Finding the biaxial strain in its plane at which ZrHfSe4 (single layer) attains a chosen film height

I sought the biaxial strain in its plane at which the film height of ZrHfSe4 (single layer) reaches 3.049 Å within 0.005 Å, using PBEsol calculations in GPAW. Calculations can be carried out only at the following settings: 0, +1, +2 and +3 %.

The first run, at 0 %, gave 3.155 Å.

Starting from an extreme setting gave a value that was too high. With every remaining setting on one side, +1 % was tried next, and the result was 3.122 Å.

A linear estimate from the last two runs places the target near +3.2 %. I therefore ran at +3 %, the closest setting available, and obtained 3.051 Å.

This is close enough to 3.049 Å to fall within the tolerance, so no further runs were needed.